Task: find which of 12 crystals that contain iron has a density of 12.13 g/cm³, within 0.20 g/cm³. The density is calculated for one candidate at a time with PBE in VASP. Candidates and their known mean atomic mass:

| candidate | structure | mean atomic mass (u) |
|---|---|---|
| HfFeNi | P-4m2 | 97.68 |
| GaFeNiPt | F-43m | 94.84 |
| Li3Fe | Cu3Au type | 19.17 |
| NbFe6Ge6 | P6/mmm | 66.44 |
| FeCoB2 | Amm2 | 34.10 |
| TiFe3B4 | Pm | 32.33 |
| Fe3Ni2IrB6 | Amm2 | 45.17 |
| FeNi2Pt | Pmm2 | 92.08 |
| FeCoNi3Pt3 | Pmm2 | 109.51 |
| Fe4C | P-43m | 47.08 |
| MnFe | CsCl type | 55.39 |
| HfFeCo3Ni3 | P4mm | 73.40 |

Earlier results for crystals that contain iron indicate that those with a higher mean atomic mass mostly have a higher density, and the search uses this.

Starting with TiFe3B4, the result is 6.17 g/cm³. The result lies below the target, so the search moves to a higher mean atomic mass. FeNi2Pt, at 92.08 u, gives 12.25 g/cm³. This crystal is the match, found after two runs.